Finding the thickness of a film with (11-20) faces that gives AlGaSbP (P3m1) a chosen ionisation energy

Which thickness of a film with (11-20) faces gives AlGaSbP (P3m1) an ionisation energy of 5.0 eV, within 0.1 eV? Calculations with PBEsol, carried out in Quantum ESPRESSO 7.5, settle this. Calculations are available only at 4.1, 8.2, 12.3 and 16.4 Å.

At 12.3 Å, the first calculation gives 4.7 eV. The target lies above this value. A second run at 8.2 Å is needed to see which way the value moves. It returns 5.1 eV. The target of 5.0 eV is thus met within the tolerance. The search ends after two runs.